This section determines, by PBEsol calculations in VASP 6.6.1, the biaxial strain in the (0001) plane for which the band gap of Al2Se3 (R3) is 1.01 eV, within 0.01 eV. The admissible settings for a run are limited to 0, +0.75, +1.5 and +2.25 %.

At +1.5 %, the first run yields 0.93 eV. This value is too low, and a single run does not show which way to go. A second run is therefore made at +2.25 %, giving 0.85 eV. A linear estimate from the last two runs places the target near +0.75 %. The closest available setting is +0.75 %, which gives 1.01 eV. This result lies within the tolerance, and the search ended.